Finding the strain along [111] under uniaxial stress that gives TiNiGe (half-Heusler) the wanted volume per atom

We look for the strain along [111] under uniaxial stress that gives TiNiGe (half-Heusler) a volume per atom of 14.87 Å³, within 0.01 Å³. Each run is a SevenNet-l3i5 calculation in SevenNet 0.13.0. The available settings are 0, +0.8, +1.6 and +2.4 %. No other values can be used.

The search starts at 0 %, with a result of 14.84 Å³. The value so far is too low. Since stretching a crystal usually gives it more volume, we move to +1.6 %. It gives 14.90 Å³.

A straight line through the last two runs reaches the target at about +0.80 %. The nearest available setting is +0.8 %. It gives 14.87 Å³. This is close enough to 14.87 Å³. We stop after three runs.